### Tuning the maximum zone-centre vibration frequency of Al5InAs5P (Cm) by share of Al replaced by Ga

This search varies the share of Al replaced by Ga for Al5InAs5P (Cm). The target is a maximum zone-centre vibration frequency of 394.8 cm⁻¹, give or take 0.9 cm⁻¹. The calculations use PET-OMat-S in UPET. The settings available for runs are 0, 40, 60, 80 and 100 %, and no others.

First run: at 0 %, the value is 402.6 cm⁻¹.

The first run sat at the edge of the available settings. Its value came out too high. All remaining candidates lie on one side, and 40 % is next. It yields 397.5 cm⁻¹.

A straight line through the last two runs reaches the target at about 61 %. The nearest available setting is 60 %. It gives 397.0 cm⁻¹.

That step helped, but not enough. We go on to 80 %. There the value is 394.7 cm⁻¹.

This is close enough to the target of 394.8 cm⁻¹. The search is complete.

An interpolation between the runs puts exactly 394.8 cm⁻¹ at roughly 79.1 %.